Calculations with HSE06, run in the unnamed plane-wave code, are used to find the share of Bi replaced by In that brings the lattice parameter a of AuBi (NiAs type) to 4.462 Å, allowing 0.020 Å either way. The calculations can only be run at a fixed set of settings, however: 0, 16.7, 50, 83.3 and 100 %.

Starting at 83.3 %, we obtain 4.369 Å. That is too low, and a single run does not show which way to go, so a second is made at 16.7 %. It gives 4.556 Å. Drawing a straight line through the two most recent results puts the target near 50 %. We run at 50 %, the closest setting on offer, and get 4.456 Å. That is within the tolerance, so the search stops here.